Here the search is over 12 crystals of three elements for an effective hole mass of 0.9 mₑ, allowing 0.1 mₑ. The calculations are done one at a time with PBEsol in CP2K.

Here is the minimum direct gap for each candidate, taken from earlier calculations:

```
candidate     structure  minimum direct gap (eV)
AlGa5P6              Cm                     1.36
LuScO3             P3m1                     3.91
Hf2SnO6           P-3m1                     3.10
ScAlO3              R3c                     4.85
Ge3Sn3N8           R-3m                     0.52
RbTaN2             R-3m                     1.73
LuNbO4         I4_1/amd                     3.96
HfNiSi     half-Heusler                     1.16
ZrSiC2              R3m                     0.93
Al4GaN5             I-4                     3.52
BaW2S6             C2/m                     0.86
LiGaS2            I-42d                     2.86
```

To choose the next candidate, it helps that for crystals of three elements a larger minimum direct gap has mostly gone with a larger effective hole mass in earlier results.

For the first calculation I took BaW2S6. The result is 0.6 mₑ.

Since the result is too low, I moved to a crystal with a larger minimum direct gap, namely LiGaS2 (2.86 eV), which gives 0.6 mₑ.

The value is below the target. A crystal with a larger minimum direct gap is needed, so I took LuNbO4 (minimum direct gap of 3.96 eV), and it gives 1.4 mₑ.

Fitting a straight line to the last two results suggests a minimum direct gap of about 3.27 eV. Among the remaining candidates, Hf2SnO6 (3.10 eV) is nearest, and it gives 0.9 mₑ.

That is within tolerance, so this crystal is the answer to the search.